### Searching crystals that contain aluminium for a chosen volume per atom

There are 13 crystals that contain aluminium to choose from, and the one wanted has a volume per atom of 24.269 Å³, to within 0.600 Å³. Its volume per atom is found by calculations with SevenNet-l3i5+D3(BJ) in SevenNet 0.13.0, done for one candidate after another. Before the search starts, the mean atomic mass of each candidate is known. The values are given below.

```
candidate         mean atomic mass (u)
AlInO3 (Cm)                         38
Al2GaB3N6 (Cm)                      20
ScAlN2 (P3m1)                       25
ScAl3N4 (Cm)                        23
AlSe (C2/m)                         53
ScAl2InN4 (Pm)                      34
InAlSb2 (Pmn2_1)                    96
YSc2AlO6 (P-6m2)                    30
AlGa6As4N3 (R3m)                    56
AlGa2N3 (Cmc2_1)                    35
Al6TeSe2S3 (Cm)                     45
AlIn3P2O10 (P1)                     37
Al2AsP (P-4m2)                      40
```

Previous results for crystals that contain aluminium indicate that the volume per atom is mostly larger where the mean atomic mass is higher. This relation guided the search.

1. AlInO3 is calculated first, with a result of 11.194 Å³.
2. The result lies below the target, so AlSe is tried next, as its mean atomic mass is higher (53 u). It gives 25.142 Å³.
3. The value is too high. The next choice is therefore Al6TeSe2S3, which has a lower mean atomic mass of 45 u, and its result is 24.363 Å³.

This result is close enough to the target of 24.269 Å³, so the search ends with this crystal after three runs.